Find, among 10 crystals of space group P6/mmm, one with a density of 8.39 g/cm³ within 0.30 g/cm³. Each candidate is calculated in turn with MACE-MPA-0 in MACE 0.3.16.

Known beforehand is the mean atomic mass of every candidate:

| candidate | mean atomic mass (u) |
|---|---|
| NdMn6Si6 | 49.41 |
| CaZrIr6Si4 | 116.41 |
| CaGe2 | 61.78 |
| BaLi9Co2 | 26.47 |
| LaFe3Si2 | 60.44 |
| MnIrGe2 | 98.10 |
| KNi2Hg9 | 163.48 |
| NdMn6Ge6 | 69.97 |
| Mo | 95.95 |
| TaW2B6 | 68.17 |

For crystals of space group P6/mmm, earlier results show that those with a higher mean atomic mass mostly have a higher density, so the choice follows mean atomic mass. The search begins with MnIrGe2, giving 10.01 g/cm³. This is too high, so a crystal with a lower mean atomic mass comes next: NdMn6Ge6, with a mean atomic mass of 69.97 u. It gives 7.72 g/cm³. Since the value is too low, Mo follows, its mean atomic mass being higher at 95.95 u. It yields 9.79 g/cm³. The results so far and the rule guiding the search place the mean atomic mass of the wanted crystal between 69.97 u and 95.95 u. No untried candidate lies in this range, so the search ends without a match. The closest result was that of NdMn6Ge6, at 7.72 g/cm³.